Search log for Ta5NbN6 (Cm): which biaxial strain in the (010) plane gives a density of 12.81 g/cm³, with a tolerance of 0.01 g/cm³? Each point is a PET-OMat-S calculation in UPET. Of all possible settings, only -0.5, 0, +0.5 and +1 % can be used in a run.

The search starts at 0 %, which gives 12.90 g/cm³.

With the value too high and the fact that stretching a crystal usually lowers its density, +0.5 % is the next setting to run. It yields 12.81 g/cm³.

Close enough to 12.81 g/cm³. Done after two runs.